Which of 11 crystals that contain gallium has an elastic constant C11 of 54 GPa, within 10 GPa? The elastic constant C11 is calculated for one candidate at a time, with SevenNet-l3i5 in SevenNet 0.13.0. Earlier calculations provide the formation energy of every candidate. The values are shown below.

| candidate | formation energy (eV/atom) |
|---|---|
| ScGa2InO6 (P-3m1) | −2.2029 |
| GaSbO4 (P3_121) | −1.3941 |
| YGaN2 (P3m1) | −0.8258 |
| GaInBi2 (P4_2/nmc) | 0.0528 |
| Sc2GaInO6 (P-3m1) | −2.4541 |
| GaInBAs3 (P3m1) | 0.0528 |
| Sc2GaInS6 (R3) | −1.1683 |
| Al2Ga5BiO12 (R3) | −1.9631 |
| LaGa3B4O12 (R32) | −2.3664 |
| AlGaIn2Se6 (R3) | −0.4997 |
| AlGa6Sb7 (R3) | −0.1358 |

A trend known from earlier results for crystals that contain gallium was used: a higher formation energy mostly goes with a lower elastic constant C11.

The first candidate is LaGa3B4O12, and its elastic constant C11 comes out as 296 GPa.

A crystal with a higher formation energy is required, as the last value is too high. AlGa6Sb7, whose formation energy is −0.1358 eV/atom, yields 53 GPa.

The target of 54 GPa is matched within the tolerance by this crystal, and the search was closed after two runs.